**Choosing the biaxial strain in the (100) plane that gives ZrSi2GeO8 (P2/m) its target minimum direct gap**

Which biaxial strain in the (100) plane gives ZrSi2GeO8 (P2/m) a minimum direct gap of 1.888 eV, within 0.009 eV? Runs with r2SCAN in VASP 6.6.1 settle this. The crystal structures had previously been relaxed with PBE. Restrict the search to -2, -1, 0, +1 and +2 %, since these are the only settings at which runs can be carried out.

At 0 % the result is 1.967 eV. The result is too high. To find the direction a second run is needed: at +1 % it gives 2.021 eV. A linear estimate from the last two runs puts the target near -1.5 %. We take the closest setting, -1 %, and obtain 1.918 eV. Linearly, the target would lie at about -1.6 %. The closest setting available is -2 %. It gives 1.885 eV. Result: -2 % gives 1.885 eV, which meets the target. Four runs were needed in all.

For reference, all of the runs are set out below in the order in which they were made.

| strain (%) | minimum direct gap (eV) |
|---|---|
| 0 | 1.967 |
| 1 | 2.021 |
| -1 | 1.918 |
| -2 | 1.885 |